### Step by step: choosing the share of Co replaced by Ni for a wanted density in FeCoSn2 (P6/mmm)

We searched for the share of Co replaced by Ni at which FeCoSn2 (P6/mmm) had a density of 8.228 g/cm³, allowing a deviation of 0.007 g/cm³. All runs used PBE in Quantum ESPRESSO 7.5. We restricted ourselves to 0, 33.3, 66.7 and 100 %, because no calculations could be carried out at any other setting.

As a starting point we chose 100 %. The result was 8.133 g/cm³. We had started at one end of the range, and the result there was already too low. Because no setting lay further out on that side, the search could only continue in the other direction. The next run used 33.3 % and returned 8.231 g/cm³. The value lay within the tolerance, and the search was complete after two runs.